At which strain along [001] under uniaxial stress does MgZn5O6 (C222) have a transverse strain of 1.306 %, within 0.100 %? This is determined with rigid-ion Morse calculations in LAMMPS 22 Jul 2025. The available settings are limited to -3, -1.5, +1.5 and +3 %. No other values can be run.

At -1.5 %, the result is 0.677 %.
The current value is too low, and a crystal that is stretched in one direction usually shrinks across it. The search therefore moves to -3 %. The result there is 1.366 %.
The result lies within the tolerance, and no further runs are needed.
Between the runs, interpolation gives about -2.87 % for exactly 1.306 %.